Selection of a crystal of prescribed density from crystals that contain yttrium

Objective: one of 9 crystals that contain yttrium with a density of 6.1 g/cm³, to within 0.1 g/cm³. Method: PW91 in SIESTA, one candidate per run. Known values of mean atomic mass for all candidates are as follows.

| candidate | mean atomic mass (u) |
|---|---|
| YSc2N3 (P-3m1) | 37 |
| YAlN2 (R-3m) | 36 |
| YRh (CsCl type) | 96 |
| YPO4 (I4_1/amd) | 31 |
| YZn (CsCl type) | 77 |
| YZn2Cu (Heusler) | 71 |
| CsYCdN2 (P-4m2) | 72 |
| YNi2B2C (I4/mmm) | 40 |
| YGaN2 (P-4m2) | 47 |

Candidates are ordered using a trend found earlier for crystals that contain yttrium, in which a higher mean atomic mass mostly goes with a higher density.

The search starts with YPO4: 4.2 g/cm³. The result is too low. Next is a crystal with a higher mean atomic mass: YZn2Cu, with 71 u. It gives 7.1 g/cm³. Since the result is too high, the next candidate has a lower mean atomic mass. YNi2B2C, with 40 u, gives 6.1 g/cm³. With this result, the crystal matching the target of 6.1 g/cm³ is found.